## The minimum direct gap we want: a search through crystals that contain rubidium

Among 10 crystals that contain rubidium, I look for one with a minimum direct gap of 5.401 eV, within 0.200 eV, calculating one candidate at a time with r2SCAN in GPAW 26.7.0. The formation energy of each candidate is known from earlier calculations and appears in the table below.

| candidate | formation energy (eV/atom) |
|---|---|
| RbTlH2 (P4/mmm) | 0.166 |
| Rb2NbVO6 (Fm-3m) | -2.410 |
| Rb6SbPTe8 (Amm2) | -0.794 |
| Rb2PtCl6 (Fm-3m) | -1.489 |
| Rb2KScF6 (I4/m) | -3.565 |
| Rb2LiVS4 (Fddd) | -1.411 |
| Cs2RbBiF6 (Fm-3m) | -2.815 |
| Rb2LuTlCl6 (P4/mmm) | -2.030 |
| RbAu3S2 (C2/m) | -0.385 |
| RbSn2Sb3O12 (R-3) | -1.535 |

Among crystals that contain rubidium, a higher formation energy mostly goes with a smaller minimum direct gap, according to earlier results. That guides which candidate I try. I start with Rb6SbPTe8, which gives 0.679 eV. The result falls short, so a crystal with a lower formation energy comes next. For Cs2RbBiF6 (-2.815 eV/atom) I get 5.390 eV. It falls within the tolerance, so this crystal is the one, found after two runs.